### CsGaRe2O6 (P4/mmm): the biaxial strain in the (001) plane that gives a wanted volume per atom

Question: which biaxial strain in the (001) plane gives CsGaRe2O6 (P4/mmm) a volume per atom of 13.199 Å³, to within 0.050 Å³? Runs with UPET at the PET-OMat-S level settle it. The possible settings are -3, -2, -1 and 0 %, and no others.

A first calculation at 0 % yields 13.763 Å³. The value so far is too high. Since stretching a crystal usually gives it more volume, the next setting is -2 %, which gives 13.291 Å³. Right direction, too short a step. Going on to -3 % gives 13.057 Å³. The target of 13.199 Å³ falls between the results for -3 % and -2 %, two adjacent settings, and neither result is within tolerance. So no setting fits. The closest is -2 % (13.291 Å³), and a straight line between the two meets the target at roughly -2.4 %.